Among 10 crystals of space group Cm, one with a volume per atom of 25.5 Å³, within 0.4 Å³, was sought. Each candidate was calculated in turn with PBEsol in GPAW.

The mean atomic mass of each candidate was already known and is listed below.

```
candidate     mean atomic mass (u)
Mg5HgTe2Se3S                  70.5
GeSn6C                        99.6
Si2Ge2Sn                      64.0
Rb2Cu2Br3Cl3                  64.4
Al5AsP4                       33.4
SnPb5Se3S3                   124.0
GeSnTeSe                      99.5
ScGe2BiTe4Se                 109.8
MgTiO3                        24.0
TiSiAs2O                      48.4
```

Among crystals of space group Cm, earlier results had shown that the volume per atom was mostly larger where the mean atomic mass was higher. The candidates were picked with this in mind. GeSn6C came first and gave a volume per atom of 27.6 Å³. The result was too high. Next came GeSnTeSe, with a lower mean atomic mass of 99.5 u, which gave 26.2 Å³. This was too high, so a crystal with a lower mean atomic mass came next: Mg5HgTe2Se3S, whose mean atomic mass was 70.5 u. It gave 28.1 Å³. Against the rule of thumb, Mg5HgTe2Se3S took the result further from the target. The mean atomic mass was clearly not the only factor, and the search continued. Being too high, the result pointed to a lower mean atomic mass. TiSiAs2O (48.4 u) was calculated next and gave 17.1 Å³. A straight line through the last two results put the target at a mean atomic mass of about 65.3 u. Of the candidates left, Rb2Cu2Br3Cl3 came nearest, at 64.4 u, and gave 25.7 Å³. This crystal met the target within the tolerance, so the search ended here.